This search looks for the biaxial strain in the (001) plane that gives SrTiO3 (I4/mcm) a strain normal to the plane of -1.053 % ± 0.100 %. The runs are made with PET-OMat-S in UPET. Results can be obtained at -1.5, -0.75, +0.75 and +1.5 % only.

The search starts at -0.75 %. The result is 0.543 %. So far the value is too high. It is known that a crystal that is stretched in a plane usually gets thinner across it. This points to +1.5 % as the next setting. The result is -1.062 %. The result is close enough to the target. No further runs are needed. The runs, interpolated, place exactly -1.053 % near +1.487 %.